The aim was a volume per atom of 13.169 Å³ for Y2ScIn3N6 (C2), to within 0.009 Å³, by adjusting the strain along [001] under uniaxial stress. The calculations used PET-MAD-S 1.6 in UPET. Runs are possible at 0, +0.8, +1.6 and +2.4 % and at no other settings.

At 0 %, the calculation gives 13.048 Å³. Because stretching a crystal usually gives it more volume, and the current value is too low, the appropriate next step is +1.6 %. The run there gives 13.165 Å³. This meets the target within the tolerance. The search is complete after two runs.